The question for this entry: at which biaxial strain in the (0001) plane does the density of states near the Fermi level of NbWTe2Se2 (P3m1) reach 0.713 states/eV per atom, within 0.010 states/eV per atom? We answer it with LDA calculations in VASP. The setup allows runs at -3, -2, -1 and 0 % and at nothing in between.

Our first setting is 0 %. It gives 0.586 states/eV per atom. With the first run at an end of the range and its value too low, there is just one side left to search. Next in line is −1 %, giving 0.644 states/eV per atom. Drawing a straight line through the last two points puts the target near −2.2 %. So we go to −2 %, which gives 0.718 states/eV per atom. That is within the tolerance, so the search ends here.